A crystal with a longitudinal speed of sound of 4.18 km/s within 0.10 km/s is sought among 10 crystals of four elements. The calculations, performed one candidate at a time, employ PET-OMAD-S in UPET.

The mean nearest-neighbour distance of each candidate, known from earlier calculations, is listed below.

<table>
<tr><th>candidate</th><th>structure</th><th>mean nearest-neighbour distance (Å)</th></tr>
<tr><td>AlIn3Sb2P2</td><td>Amm2</td><td>2.5590</td></tr>
<tr><td>Ta2Nb2V3N7</td><td>C2/m</td><td>2.0655</td></tr>
<tr><td>Ti2VPd3Ge3</td><td>Amm2</td><td>2.5232</td></tr>
<tr><td>HfTiRuN3</td><td>P3m1</td><td>2.1392</td></tr>
<tr><td>GaIn3As2P2</td><td>P-4m2</td><td>2.5233</td></tr>
<tr><td>HfNbWC3</td><td>P3m1</td><td>2.2141</td></tr>
<tr><td>ZnHgSeS</td><td>P3m1</td><td>2.4416</td></tr>
<tr><td>ZrTi3Si3Ge</td><td>Pm</td><td>2.5205</td></tr>
<tr><td>Li2TaVSe6</td><td>R3</td><td>2.4237</td></tr>
<tr><td>GePbTeSe</td><td>R3m</td><td>2.9181</td></tr>
</table>

For crystals of four elements, prior data suggest that the mean nearest-neighbour distance and the longitudinal speed of sound move in opposite directions: a larger mean nearest-neighbour distance mostly coincides with a lower longitudinal speed of sound. This relation is used to guide the search. For the first candidate, ZrTi3Si3Ge, the calculation yields 6.89 km/s. The value lies above the target. The next candidate, GePbTeSe, has a larger mean nearest-neighbour distance of 2.9181 Å and gives 3.09 km/s. This result is too low, so a crystal with a smaller mean nearest-neighbour distance is chosen next: GaIn3As2P2, with a mean nearest-neighbour distance of 2.5233 Å. It gives 4.44 km/s. A straight line through the last two results places the target at a mean nearest-neighbour distance of about 2.5993 Å. Among the remaining candidates, AlIn3Sb2P2 (2.5590 Å) comes closest and gives 4.16 km/s. This identifies the crystal sought, and no further candidates need to be examined.